**Finding the right share of Ga replaced by B for the lattice parameter c of AlGa3In2As6 (Cm)**

We looked for the share of Ga replaced by B that brings the lattice parameter c of AlGa3In2As6 (Cm) to 11.388 Å, with a tolerance of 0.030 Å, using LDA in GPAW. The runs were limited to 0, 33.3, 66.7 and 100 %, so no other settings were available to us.

The run at 0 % comes out at 11.528 Å. The value from the first run, at the extreme setting, was too high. With only one direction left to go, we moved on to 66.7 %. This run gave 11.135 Å. A straight line through the last two runs reaches the target at about 24 %. The nearest setting we can use is 33.3 %, and it gives 11.379 Å. That is within the tolerance, so the search stops here.